Using UPET with PET-OMAD-S, we determine the biaxial strain in the (001) plane at which the volume per atom of TiTaNbRu3 (Pmm2) comes to 14.915 Å³, allowing a tolerance of 0.009 Å³. Runs are limited to -2.25, -1.5, -0.75 and 0 %, and no intermediate settings are available.

The initial calculation at 0 % yields 15.018 Å³. So far the value is too high. It is known that stretching a crystal usually gives it more volume. The search therefore moves to -0.75 %, which gives 14.982 Å³.

The last two results define a straight line that meets the target at about -2.15 %. At -2.25 %, the nearest setting available, the value is 14.838 Å³. Drawing a straight line through the two most recent points gives about -1.45 % for the target. The closest setting we can use is -1.5 %, and it yields 14.920 Å³. This lies within the tolerance, and the search is complete after four runs in total.

A summary of these runs, in the order in which they were performed, is given in the following table.

```
strain (%)	volume per atom (Å³)
0	15.018
-0.75	14.982
-2.25	14.838
-1.5	14.920
```